The pressure that gives CdSe (wurtzite) a chosen change in volume per atom

The task is to find a pressure for CdSe (wurtzite). At that pressure, the change in volume per atom should be -2.92 %, within 0.30 %. Calculations with PBEsol+D3 in SIESTA answer this. The settings at which a calculation may be performed are restricted to 2, 4, 6 and 8 GPa.

Start at 6 GPa. The result is -7.80 %. This is too low. One run does not show which way to go. So the second run is at 8 GPa. It gives -9.84 %.

A linear estimate from the last two runs points to about 1.2 GPa. The run at 2 GPa is the nearest possible. Its value is -3.00 %. The target is met within the tolerance. That ends the search after three runs.